Matching a wanted elastic constant C11 across crystals of space group I4_1md that contain oxygen

The task is to find, among 10 crystals of space group I4_1md that contain oxygen, a crystal whose elastic constant C11 is 89.63 GPa within 7.00 GPa. Each candidate is calculated in turn with MACE-MPA-0, using MACE 0.3.16. Previous calculations supply the mean nearest-neighbour distance for all candidates. They are collected in the following table.

| candidate | mean nearest-neighbour distance (Å) |
|---|---|
| VSiO4 | 1.7989 |
| ScTaO4 | 2.0027 |
| NbSiO4 | 1.8135 |
| GePbO4 | 1.9444 |
| TiSiO4 | 1.8062 |
| HfVO4 | 1.9551 |
| IrSnO4 | 2.0263 |
| HfGeO4 | 1.9297 |
| Ba2O3 | 2.2085 |
| TiRuO4 | 1.9474 |

The choice of candidate rests on a trend from earlier results for crystals of space group I4_1md that contain oxygen. Those with a larger mean nearest-neighbour distance mostly show a lower elastic constant C11.

First comes TiSiO4, whose elastic constant C11 is 465.92 GPa. Too high, so we move to a larger mean nearest-neighbour distance. For Ba2O3, with 2.2085 Å, the result is 90.36 GPa. This crystal is the one sought, and the search ends.